The aim was a density of 5.30 g/cm³ for SnGeSiC (Pmm2), to within 0.01 g/cm³, by adjusting the pressure. The calculations used PET-OMAD-S in UPET 0.3.1. Runs are possible at 0, 1.5, 3 and 4.5 GPa and at no other settings.

At 3 GPa, the calculation gives 5.47 g/cm³. Because pressure raises the density, and the current value is too high, the appropriate next step is 1.5 GPa. The run there gives 5.39 g/cm³. Drawing a straight line through the two most recent points puts the target near -0.2 GPa, so the next run is at 0 GPa, the closest setting available, and it yields 5.30 g/cm³. This lies within the tolerance, so the search ends here.